This study identifies, by calculation, the biaxial strain in the (001) plane required for the mean nearest-neighbour distance of Ba2ZrTiO6 (P4/mmm) to equal 2.1803 Å within 0.0020 Å. All runs use PET-OMAD-S+D3(BJ) as implemented in UPET 0.3.1. The settings considered here are limited to -3, -1.5, 0, +1.5 and +3 %.

Starting at 0 %, we obtain 2.1557 Å.

The present value is too low. Because stretching a crystal usually moves its atoms apart, the appropriate next setting is +3 %, and this yields 2.1806 Å.

As this matches 2.1803 Å within the tolerance, the procedure is complete after two runs.

Interpolating between the calculated points, the target of 2.1803 Å itself would be attained at about +2.96 %.